Among crystals that contain iron, a crystal with the wanted density

The task is to find, among 10 crystals that contain iron, a crystal with a density of 12.224 g/cm³ within 0.200 g/cm³. We calculate one candidate after another with MACE-MPA-0, using MACE.

We already know the mean atomic mass of all candidates, as the following table shows.

```
candidate     structure  mean atomic mass (u)
AlFe2W          Heusler                  80.6
Fe4Co2NiPt         C2/m                  74.4
FeCoNiPt           Pmm2                  92.1
GeFe2O4          spinel                  35.5
Fe3Pd              R-3m                  68.5
NbGa4Fe2WGe4      I-42m                  79.8
Fe2CoNi2         I4/mmm                  57.6
Mn2Fe2Ni3Pd        Pmmm                  63.0
TiFe3NiPt          Amm2                  78.2
Fe8Si7Ge             R3                  44.7
```

Earlier results for crystals that contain iron show that those with a higher mean atomic mass mostly have a higher density. I use this to guide the choice.

1. For the first candidate, NbGa4Fe2WGe4, we obtain 8.346 g/cm³.
2. To raise the result, we look for a crystal with a higher mean atomic mass. FeCoNiPt, at 92.1 u, gives 12.126 g/cm³.

That is close enough to 12.224 g/cm³, and the search ends with this crystal.